At which pressure does the lattice parameter c of KBiO2 (R-3m) reach 18.0501 Å, within 0.0300 Å? r2SCAN calculations in VASP 6.6.1 answer this. Calculations are limited to the settings 0, 2.5, 5 and 7.5 GPa.

The first run, at 5 GPa, gives 18.2398 Å. So far the result is too high, and pressure usually shortens the lattice parameters. The search therefore moves to 7.5 GPa and obtains 18.0453 Å. The result is close enough to 18.0501 Å, and the search ends here.